# Identifying a crystal with a chosen effective electron mass among crystals of three elements

Which of 13 crystals of three elements has an effective electron mass of 0.11 mₑ, within 0.02 mₑ? We calculate the effective electron mass one candidate at a time with PBE+D3 in CP2K.

Below, each candidate is given with its band gap from prior calculations.

| candidate | structure | band gap (eV) |
|---|---|---|
| LiGaSe2 | P-3m1 | 0.60 |
| CuAg3I4 | P-43m | 1.01 |
| GeSnF8 | C2/m | 3.04 |
| ZnCdTe2 | R3m | 0.67 |
| Zn3SeS2 | P3m1 | 1.49 |
| Al3Sb2As | P3m1 | 0.40 |
| Al4SbAs3 | P3m1 | 0.57 |
| AsPF10 | P-1 | 4.04 |
| As4S3O3 | C2 | 2.07 |
| Al4As3P | R3m | 1.49 |
| HgPbTe2 | R3m | 0.31 |
| TeSO6 | R-3 | 0.88 |
| Al6Sb5As | Cm | 0.86 |

Among crystals of three elements, previous calculations indicate that those with a larger band gap tend to have a larger effective electron mass. The search uses this trend.

First, ZnCdTe2 is calculated, yielding 0.06 mₑ. To raise the result, the search moves to a larger band gap with Al6Sb5As (0.86 eV), which gives 0.12 mₑ. This is the crystal sought, and the search ends after two runs.